The aim is to find, among 13 crystals that contain nitrogen, one whose density comes to 3.991 g/cm³, within 0.200 g/cm³. I ran PET-MAD-S 1.6 in UPET for one candidate at a time.

Each candidate is listed below with its mean atomic mass, known in advance.

```
candidate    structure  mean atomic mass (u)
Lu3InN4           Cmmm                    87
Al2GaInN4        P-42m                    37
MgZnSi2N4           Pc                    25
ScInN2          P4/mmm                    47
Sc3AlGa2N6        C2/m                    32
RbN3            P4/mmm                    32
YAl2Ga4InN8         Pm                    41
Hf3Nb5C5N3        Amm2                    69
Ge3Sn3P2N6         P-6                    51
TiNb3CN3           R3m                    48
TaV2N3           P-6m2                    54
Ti2Nb2C3N       I4/mmm                    41
AlIn2B5N8         P3m1                    26
```

I chose candidates using a trend from earlier results for crystals that contain nitrogen. Within this group, a higher mean atomic mass is mostly accompanied by a higher density.

1. I started with ScInN2, whose density came out as 6.506 g/cm³.
2. The result was above the target, so the next run was Sc3AlGa2N6, with its lower mean atomic mass of 32 u. It gave 5.215 g/cm³.
3. The value lies above the target, so I went on to MgZnSi2N4, whose mean atomic mass is lower (25 u). It gave 4.010 g/cm³.

The value is close enough to 3.991 g/cm³, so this crystal is the one I wanted, found after three runs.